Target: band gap of 3.587 eV ± 0.100 eV among 16 crystals of three elements. Candidates are calculated one by one with PBE+D3(BJ) in CP2K 2026.2. Earlier calculations give the formation energy of each candidate:

\begin{tabular}{lr}
\hline
candidate & formation energy (eV/atom) \\
\hline
ZnSiO3 (C2/m) & -2.104 \\
Si2Ge3Sn3 (Pmm2) & 0.124 \\
LiHO (P4/nmm) & -1.608 \\
InAg7O4 (P2/m) & -0.081 \\
Sr4BiSb (Cmmm) & -0.832 \\
Mg3SbAs (C2/m) & -0.442 \\
GaAlP2 (R3m) & -0.525 \\
CsRbI2 (P4/mmm) & -1.792 \\
Ga4As3P (P-43m) & -0.344 \\
Sn3SeS5 (P3m1) & -0.464 \\
In4Sb3As (Amm2) & -0.078 \\
Cd4TeSe3 (P-43m) & -0.489 \\
In2CuAg5 (Pm) & -0.011 \\
LiBiBr4 (C2/m) & -1.233 \\
GaInSe3 (R-3) & -0.447 \\
Cd2AsCl (P3m1) & -0.352 \\
\hline
\end{tabular}

The choice of candidates follows a trend seen earlier for crystals of three elements. Those with a higher formation energy mostly have a smaller band gap.

The search starts at LiBiBr4, which gives a band gap of 2.410 eV. Too low, so a crystal with a lower formation energy is next: CsRbI2 (formation energy -1.792 eV/atom). It gives 3.521 eV. This crystal matches the target within the tolerance, which ends the search after two runs.